This search fixes the pressure for which TaVN2 (P3m1) reaches a volume per atom of 11.538 Å³, give or take 0.010 Å³. Calculations: PBEsol, VASP. The setup allows runs at 0, 1.5, 3 and 4.5 GPa and at no other settings.

We start at 0 GPa and get 11.603 Å³. The current value is too high. Because pressure lowers the volume per atom, the search continues with 1.5 GPa and gets 11.535 Å³. This meets the target of 11.538 Å³, so no further runs are needed.